Which share of Pd replaced by Pt brings the density of Pd (fcc) to 21.39 g/cm³, within 0.50 g/cm³, can be answered with PBEsol calculations in SIESTA, and that is what was done here. Only 0, 25, 50, 75 and 100 % are available as settings for the runs.

A first calculation at 25 % comes out at 14.63 g/cm³.

The result lies below the target, and a second run at 50 % is needed to see which way the value moves. It comes out at 17.03 g/cm³.

From a straight line through the last two runs, the target should be met at around 95 %. The closest setting is 100 %, and it gives 21.54 g/cm³.

That is within the tolerance of the target, so the search stops here.

To keep track of everything, I have put all the runs in one table, in the order they were done.

| share replaced (%) | density (g/cm³) |
|---|---|
| 25 | 14.63 |
| 50 | 17.03 |
| 100 | 21.54 |